**Tuning the mean nearest-neighbour distance of K2NaBiF6 (P4/mmm) through the pressure**

The question addressed by these PBEsol calculations in VASP is at which pressure the mean nearest-neighbour distance of K2NaBiF6 (P4/mmm) equals 2.30 Å, within a tolerance of 0.01 Å. Runs can be performed at 0, 1.5, 3 and 6 GPa, and at no settings in between.

The first run, at 0 GPa, gives 2.33 Å.
At this point the result is too high. It is known that pressure usually brings the atoms closer together. This points the search toward 3 GPa, where the value is 2.30 Å.
Since this falls within the tolerance, the search is finished.